**Searching cadmium-doped crystals for a wanted change in volume per atom**

In this exercise, the change in volume per atom of 11 cadmium-doped crystals is calculated one at a time with SevenNet-l3i5 in SevenNet 0.13.0 until one comes within 0.08 % of -0.39 %. The table below lists the distance to the site's neighbours of every candidate, taken from earlier calculations.

```
candidate  crystal structure                      defect  mean distance to neighbours (Å)
SrAgAs              P6_3/mmc  Cd-doped, cell of 24 atoms                            2.667
GaInTe2               I4/mcm  Cd-doped, cell of 32 atoms                            3.539
Hf4AlInC2              P-6m2  Cd-doped, cell of 32 atoms                            3.241
LiAlS2                  P3m1  Cd-doped, cell of 36 atoms                            2.626
Li                      R-3m  Cd-doped, cell of 48 atoms                            3.001
Ga3AlAs4               Pm-3m  Cd-doped, cell of 32 atoms                            2.836
In4AsP3                   Cm  Cd-doped, cell of 32 atoms                            2.602
SrAlSi                 P-6m2  Cd-doped, cell of 24 atoms                            2.549
GaTe               NiAs type  Cd-doped, cell of 36 atoms                            3.060
AlCu                    C2/m  Cd-doped, cell of 30 atoms                            2.819
ZnAl2O4               spinel  Cd-doped, cell of 56 atoms                            2.230
```

To pick the next candidate, we use a trend seen in earlier results for cadmium-doped crystals: a larger distance to the site's neighbours mostly comes with a smaller change in volume per atom.

First, Cd-doped AlCu is calculated, giving 1.46 %.

Too high. A larger distance to the site's neighbours is needed, so Cd-doped GaInTe2 (3.539 Å) is next, giving -0.40 %.

This crystal matches the target of -0.39 % within the tolerance, so it is the one we were looking for.